Finding the biaxial strain in the (001) plane that gives BaSnO3 (cubic perovskite) a chosen volume per atom

This search looks for the biaxial strain in the (001) plane that gives BaSnO3 (cubic perovskite) a volume per atom of 13.533 Å³, to within 0.030 Å³. Each run is a rigid-ion Morse calculation in LAMMPS 22 Jul 2025. Runs can be made at -3, -2, -1 and 0 % only.

The first run is made at 0 %. The result is 14.041 Å³. The result so far was too high. Since stretching a crystal usually gives it more volume, the next run used -2 %. It gave 13.695 Å³. The last two runs define a straight line. It meets the target at about -2.9 %. The next run is at -3 %, the nearest setting. The result is 13.531 Å³. The result lies within the tolerance. No further runs were needed.